Search among crystals that contain gallium for a given minimum direct gap

Target: a minimum direct gap of 1.3 eV within 0.1 eV. Candidates: 9 crystals that contain gallium. Calculations: PBEsol, VASP, one at a time.

The table lists the mean nearest-neighbour distance of each candidate as obtained in earlier calculations.

| candidate | structure | mean nearest-neighbour distance (Å) |
|---|---|---|
| ScGaN2 | P4/nmm | 2.0625 |
| Ga2InN3 | C2/m | 2.1227 |
| AlGa2InAs4 | R3m | 2.4713 |
| LuGaO3 | Imm2 | 1.9908 |
| Al3GaIn2N6 | P3m1 | 1.9358 |
| ScAl2GaN4 | R-3m | 2.0821 |
| Ga2In3P5 | C2 | 2.4136 |
| Ga2B3N5 | Cm | 1.6370 |
| AgGaS2 | R-3m | 2.3508 |

The choice is guided by earlier results for crystals that contain gallium, in which those with a larger mean nearest-neighbour distance mostly have a smaller minimum direct gap. The first candidate is AlGa2InAs4. Its minimum direct gap: 0.2 eV. Too low, so a crystal with a smaller mean nearest-neighbour distance is next: AgGaS2, with mean nearest-neighbour distance 2.3508 Å. It gives 1.3 eV. This meets the target of 1.3 eV, so the search ends with this crystal.